Sought is the crystal among 11 crystals that contain potassium with a maximum zone-centre phonon frequency without LO shift of 852.17 cm⁻¹, within 30.00 cm⁻¹. The maximum zone-centre phonon frequency without LO shift is calculated one candidate at a time with PBEsol in the unnamed plane-wave code.

The mean atomic mass, already known for each candidate, is listed below.

\begin{tabular}{lrr}
\hline
candidate & structure & mean atomic mass (u) \\
\hline
KNbWO6 & Imma & 45.76 \\
KMgScN2 & P-4m2 & 27.27 \\
K2Na2I2O & I4/mmm & 56.28 \\
K4BrCl3 & R-3m & 42.83 \\
RbKCuBr4 & I-4m2 & 72.53 \\
K2SiI5Br & I4mm & 91.19 \\
K2ZnHgAs2 & P-6m2 & 82.33 \\
K2NbRuO6 & Fm-3m & 36.82 \\
K4PdPt & R-3m & 76.32 \\
K2CrO4 & Cmcm & 27.74 \\
K2IrF6 & P-3m1 & 42.71 \\
\hline
\end{tabular}

The choice is guided by a trend seen in earlier results for crystals that contain potassium: as the mean atomic mass rises, the maximum zone-centre phonon frequency without LO shift mostly falls.

A maximum zone-centre phonon frequency without LO shift of 194.43 cm⁻¹ is obtained for K2ZnHgAs2, the first candidate. Too low. A lower mean atomic mass is chosen next, that of K2NbRuO6 (36.82 u), which yields 835.81 cm⁻¹. This crystal is therefore the one that was sought, and the search ends.